### Screening crystals that contain molybdenum for a target volume per atom

Sought here is a crystal among 13 crystals that contain molybdenum with a volume per atom of 12.712 Å³, within 0.500 Å³. Values come from vdW-DF-cx in SIESTA, one candidate at a time. For guidance, the known mean atomic mass of each candidate appears in the following table.

```
candidate          mean atomic mass (u)
VMoS4 (P-6m2)                     45.86
NiRhMo6 (Pm-3)                    92.16
Mo2C (CdI2 type)                  67.97
Ta2MoSe8 (Cmmm)                   99.06
HfTi2MoN4 (P3m1)                  53.28
W3MoTe6S2 (Pm)                   123.10
ZrMoTe2S2 (P-6m2)                 84.42
MoGe (P2_13)                      84.29
NiPtMo6 (P4/mmm)                 103.68
WMoTe4 (P-3m1)                   131.70
WMoTeSe3 (P3m1)                  107.38
TaMoTeSe3 (P3m1)                 106.90
NiIrMo6 (Pm-3)                   103.33
```

Earlier results for crystals that contain molybdenum show that those with a higher mean atomic mass mostly have a larger volume per atom. This guides the choice.

Starting with W3MoTe6S2 gives 23.644 Å³.

Too high. Turning to a lower mean atomic mass, the next candidate is Mo2C (67.97 u), which gives 12.372 Å³.

Target reached: Mo2C gives 12.372 Å³, close enough to 12.712 Å³, after two runs in all.